For ZnCdTeSe (R3m), we ask which biaxial strain in the (0001) plane gives a volume per atom of 29.4 Å³, with a tolerance of 0.1 Å³, and answer it with PBE runs in GPAW 26.7.0. Runs can be performed at -1.6, -0.8, 0, +0.8 and +1.6 %, but not at any intermediate setting.

We start at −1.6 %, which gives 28.8 Å³. So far the value is too low. We know that stretching a crystal usually gives it more volume, so the search continues with 0 % and obtains 29.4 Å³. That result meets the target of 29.4 Å³ within the tolerance, and we stop after two runs.